So, for GeFe2O4 (spinel): which biaxial strain in the (111) plane brings its density to 5.816 g/cm³, to within 0.007 g/cm³? We'll work it out with PBEsol, using VASP. The runs are limited to -3, -2, -1 and 0 %, with nothing in between.

Our first run is at -2 %, and it comes out at 5.769 g/cm³.

So far the result is too low. The physics helps here: stretching a crystal usually lowers its density. Following that, we pick -3 %, which comes out at 5.817 g/cm³.

So we're within the tolerance, and that ends the search.

To hit 5.816 g/cm³ exactly, interpolation between the runs suggests about -2.98 %.